**Finding the strain along [0001] under uniaxial stress that gives Zr4Al3C6 (P6_3/mmc) a chosen mean nearest-neighbour distance**

At which strain along [0001] under uniaxial stress does the mean nearest-neighbour distance of Zr4Al3C6 (P6_3/mmc) reach 2.174 Å? We allow a tolerance of 0.001 Å and find the answer with MACE-MPA-0 calculations in MACE 0.3.16. It helps to know from the start that runs are possible only at -3, -1.5, 0, +1.5 and +3 % and at no setting in between.

We begin at 0 %. This first run gives 2.180 Å. At this point the result is too high. Here a basic fact helps us: stretching a crystal usually moves its atoms apart. Following it, we choose -3 % for the next run and obtain 2.168 Å. The last two runs define a straight line, and that line reaches the target near -1.5 %. The closest setting on offer is -1.5 %. It gives 2.174 Å. Because this is within the tolerance, the search is finished after three runs.